Finding the biaxial strain in the (001) plane that gives Mg2ScGa3O8 (Cm) the wanted in-plane stress

The question here is at which biaxial strain in the (001) plane the in-plane stress of Mg2ScGa3O8 (Cm) reaches −1.3 GPa, within 0.3 GPa. I answer it with calculations using PBE in VASP. The calculations can be set up at -1.5, -0.75, +0.75 and +1.5 %, and at no other settings.

At +1.5 % the result is 2.9 GPa. So far the result is too high. It is known that more stretching needs more tensile stress. That points to +0.75 % as the next setting, and it gives 1.5 GPa. A linear estimate from the last two points puts the target near −0.75 %. I run at −0.75 %, the closest setting, and get −1.5 GPa. The target of −1.3 GPa is now met within the tolerance, so the search ends after three runs.